**Locating the biaxial strain in the plane normal to [001] at which Ge2Sb2Te5 (P-3m1) attains a prescribed volume per atom**

Calculations with PBE+D3(BJ) in the unnamed code are used to determine the biaxial strain in the plane normal to [001] at which Ge2Sb2Te5 (P-3m1) attains a volume per atom of 30.3 Å³, to within 0.1 Å³. Runs are possible at no settings other than -0.62, 0, +1.45 and +3.12 %, so the question can be answered only to within the spacing of this set.

We begin at -0.62 %, where the calculation gives 29.9 Å³. It is known that stretching a crystal usually gives it more volume. With the current value too low, this fixes the side on which the search must continue, and the run with +1.45 % returned 30.4 Å³. This meets the target 30.3 Å³ within the tolerance, which concludes the search after two runs.